At what biaxial strain in the (0001) plane does the mean nearest-neighbour distance of AlAgSeS (R3m) reach 2.3618 Å, within 0.0020 Å? Calculations with PBE in the unnamed plane-wave code answer this. The choice of setting is limited to -3, -1.5, 0, +1.5 and +3 %.

We start at 0 % and get 2.3394 Å. The result is too low, and stretching a crystal usually moves its atoms apart. So +1.5 % is the next setting. It yields 2.3497 Å.

Assuming a straight line through the last two runs, the target falls at about +3.3 %. The nearest setting, +3 %, gives 2.3617 Å. The target is 2.3618 Å, and this result lies within the tolerance. We stop here.